**On the biaxial strain in the (0001) plane required for a prescribed mean nearest-neighbour distance of CaAgGe (P-62m)**

This study seeks the biaxial strain in the (0001) plane that brings the mean nearest-neighbour distance of CaAgGe (P-62m) to 2.875 Å, within 0.002 Å, by means of r2SCAN calculations with VASP. In the present work, only the settings 0, +0.5, +1 and +1.5 % were accessible to calculation.

The search starts at +1 % and returns 2.871 Å.

The value obtained so far is too low. Since stretching a crystal usually moves its atoms apart, the next run used +1.5 %, which gave 2.881 Å. No available setting meets the target of 2.875 Å within the tolerance. The adjacent settings +1 % and +1.5 % bracket it, and the nearer result is that of +1 %, namely 2.871 Å. A straight line between the two results would reach the target near +1.20 %.